The aim was to find the biaxial strain in the (111) plane that brings the minimum direct gap of Si (diamond) to 1.04 eV, within 0.03 eV. I calculated it with SCC-DFTB in DFTB+ 25.1. Calculations are possible at -2, -1, 0, +1 and +2 % only, and at no other setting.

I started at 0 %, which gives 1.27 eV. Since the result is too high and one run cannot show the direction, I ran a second calculation at -1 %. The result is 1.38 eV. The linear estimate from the last two runs is about +2.1 %. I used +2 %, the nearest setting available, and it gives 0.79 eV. A straight line through the two latest runs points to about +0.7 %. The nearest available setting is +1 %, where I obtained 1.03 eV. With this result the search is finished, after four runs in total.